### A target band gap among crystals that contain scandium

To find a crystal with a band gap of 2.27 eV, within 0.20 eV, among 12 crystals that contain scandium, we calculate the band gap of the candidates one by one, with SCAN in VASP 6.6.1. Before these calculations, the structures had been relaxed with a different method, r2SCAN.

Each candidate's mean atomic mass is known in advance. Here they are.

| candidate | structure | mean atomic mass (u) |
|---|---|---|
| ScZr5GaTe2 | Amm2 | 91.78 |
| LaSc3O6 | Imm2 | 36.98 |
| ScH3C3O6 | R3m | 13.85 |
| Sc3GaIn2As2N8 | Pm | 43.51 |
| Sc2Al | P6_3/mmc | 38.96 |
| Sc5InN6 | C2/m | 35.30 |
| Sc3In2As3N8 | Pm | 43.83 |
| Y2Sc2AlN5 | C2/m | 36.47 |
| YSc2GaN4 | Cm | 38.07 |
| BaScGeF | P4/nmm | 68.48 |
| LaSc3S6 | Imm2 | 46.61 |
| ScGe3H3O6 | R3m | 27.84 |

For crystals that contain scandium, earlier results suggest that where the mean atomic mass is higher, the band gap is mostly smaller. That points us toward the next candidate. For BaScGeF, the first candidate, the band gap is 0.88 eV. The result falls short of the target. Next comes LaSc3S6, with a lower mean atomic mass of 46.61 u, and it gives 1.39 eV. Since the value is too low, we pick a candidate with a lower mean atomic mass. That is Sc5InN6, at 35.30 u, which yields 0.93 eV. Contrary to the rule of thumb, Sc5InN6 took us further from the target. The mean atomic mass alone does not decide the outcome, and we carry on. Since the value is too low, we pick a candidate with a lower mean atomic mass. That is ScH3C3O6, at 13.85 u, which yields 4.06 eV. If we draw a straight line through the last two results, the target falls at a mean atomic mass of roughly 26.12 u. The closest candidate left is ScGe3H3O6, at 27.84 u, which yields 2.22 eV. This is the crystal we were looking for, and the search ends here.